**The pressure at which ZrSi2GeO8 (P3) attains a specified lattice parameter c**

The aim is to find the pressure at which ZrSi2GeO8 (P3) attains a lattice parameter c of 9.2269 Å (tolerance 0.0100 Å). Calculations with r2SCAN in VASP 6.6.1 are used to answer this. Results can be obtained at 0, 2, 4 and 8 GPa. Intermediate or additional settings are not available.

Starting at 0 GPa, the value obtained is 9.2943 Å.

At this stage the result is too high. It is known that pressure usually shortens the lattice parameters. The search therefore moves to 2 GPa, where the value is 9.2789 Å.

The straight line through the previous two results meets the target at about 8.8 GPa. Taking the nearest available setting, 8 GPa, the value obtained is 9.2019 Å.

As 2 GPa and 8 GPa bracket the target, the search continues at 4 GPa, which lies between them. The value there is 9.2575 Å.

The results for the adjacent settings 4 GPa and 8 GPa enclose the target of 9.2269 Å, yet both lie outside the tolerance. The search thus ends without a match. The better of the two is 8 GPa, at 9.2019 Å. Linear interpolation between the results indicates a crossing at about 6.2 GPa.